### Finding the crystal among crystals of three elements with the wanted minimum direct gap

We have 14 crystals of three elements and want one whose minimum direct gap is 3.149 eV, give or take 0.100 eV. The minimum direct gap is calculated with LDA in Quantum ESPRESSO, one candidate at a time. All geometries come from an earlier relaxation with r2SCAN. Each candidate's mean atomic mass is known in advance, and the list is below.

```
candidate         structure  mean atomic mass (u)
Al3In5N8               C2/m                  47.9
Ga2TeS2              I4_1md                  66.2
Rb2Pd3Se4              Fddd                  89.6
Zr3Ni3Sb4             I-43d                  93.7
YTlSe2               I4/mcm                 112.8
CsSnI3     cubic perovskite                 126.5
Sr2TiO4              I4/mmm                  41.0
Ca2OF2                 Cmmm                  26.8
AlInO3                  R3m                  38.0
Sc3InO6                  Cm                  34.6
ScInN2             I4_1/amd                  46.9
Sc2InN3              I4/mmm                  41.1
TiSnO3                 Amm2                  42.9
Al6AsP5                  Cm                  32.6
```

For crystals of three elements, past results suggest that a smaller minimum direct gap usually comes with a higher mean atomic mass. We pick candidates with that in mind.

Our first calculation, for TiSnO3, gives 1.933 eV. Since we fell short, the next candidate is Ca2OF2, whose mean atomic mass is lower at 26.8 u. It comes out at 3.148 eV. So this is the crystal we were looking for, and the search ends after two runs.